To find an elastic constant C44 of 70 GPa within 5 GPa among 13 crystals of space group P4/mmm that contain nitrogen, candidates are calculated one at a time with SevenNet-l3i5 in SevenNet 0.13.0. Earlier calculations give the following values of formation energy for the candidates.

| candidate | formation energy (eV/atom) |
|---|---|
| NaAu2N | 0.307 |
| ScGaN2 | -0.962 |
| Cd3BN3 | 0.167 |
| Zr3HfN4 | -1.738 |
| HfWCN | -0.560 |
| VCrN2 | -0.745 |
| HfVN2 | -1.368 |
| Mn2GaNiN | -0.293 |
| HfMoCN | -0.642 |
| ScInN2 | -0.790 |
| HfTiCN | -1.326 |
| Ti2CN | -1.385 |
| Cr2CN | -0.213 |

Among crystals of space group P4/mmm that contain nitrogen, a higher formation energy has mostly gone with a lower elastic constant C44 in earlier results. The choice is guided by this. First, Zr3HfN4 is calculated, giving 97 GPa. This is too high, so a crystal with a higher formation energy follows: Ti2CN (-1.385 eV/atom), which gives 152 GPa. Contrary to the rule of thumb, the result moved away from the target with Ti2CN. Factors other than the formation energy play a role, and we go on. Being too high, the result calls for a higher formation energy. Mn2GaNiN, with -0.293 eV/atom, gives 33 GPa. The straight line through the last two results reaches the target near a formation energy of -0.633 eV/atom. The nearest candidate left is HfMoCN (-0.642 eV/atom), with 71 GPa. This result is within tolerance of the target, so this is the crystal sought.